This part asks at which thickness of a film with (001) faces the mean nearest-neighbour distance of AlNi (Pmmn) comes to 2.448 Å, with a tolerance of 0.002 Å. To answer this, calculations were run with PBE in GPAW 26.7.0. No settings other than 5.1, 10.2, 15.3 and 20.4 Å can be used in the calculations.

The value at 5.1 Å, the first setting tried, is 2.422 Å. Since the first result was too low and it came from the setting at the very end of the range, the search had to move in the only direction left. This led to 10.2 Å, which gave 2.447 Å. This meets the target of 2.448 Å within the tolerance, and the search ends.